Which of 11 crystals that contain gallium has a Young's modulus of 297.90 GPa, within 7.00 GPa? To find out, I calculated the Young's modulus of the candidates one at a time with PBEsol in the unnamed code. As a starting point, here are the formation energies of the candidates from earlier calculations.

<table>
<tr><th>candidate</th><th>structure</th><th>formation energy (eV/atom)</th></tr>
<tr><td>Ga6PN5</td><td>P3m1</td><td>−0.42</td></tr>
<tr><td>AlGaP2S8</td><td>C2</td><td>−0.47</td></tr>
<tr><td>Ga4Sb3As</td><td>P-43m</td><td>−0.15</td></tr>
<tr><td>MnGaInTe4</td><td>I-4</td><td>−0.19</td></tr>
<tr><td>GaIn4Sb2P3</td><td>Imm2</td><td>−0.13</td></tr>
<tr><td>Ga7AsP6</td><td>Cm</td><td>−0.39</td></tr>
<tr><td>Al3GaIn2P6</td><td>P31m</td><td>−0.41</td></tr>
<tr><td>Sc3GaInN5</td><td>Imm2</td><td>−1.19</td></tr>
<tr><td>AlGa2In2N5</td><td>I-4m2</td><td>−0.47</td></tr>
<tr><td>Ti2GaMo</td><td>P4/mmm</td><td>−0.42</td></tr>
<tr><td>AlGa3Sb4</td><td>P-4m2</td><td>−0.12</td></tr>
</table>

To choose the next candidate, I relied on earlier results for crystals that contain gallium: those with a higher formation energy mostly show a lower Young's modulus.

Starting with AlGa3Sb4, I obtained a Young's modulus of 77.32 GPa.

This value is too low. A lower formation energy was called for, so I chose Sc3GaInN5, at −1.19 eV/atom, which gave 294.68 GPa.

The search can stop here, as this crystal matches the target value, 297.90 GPa.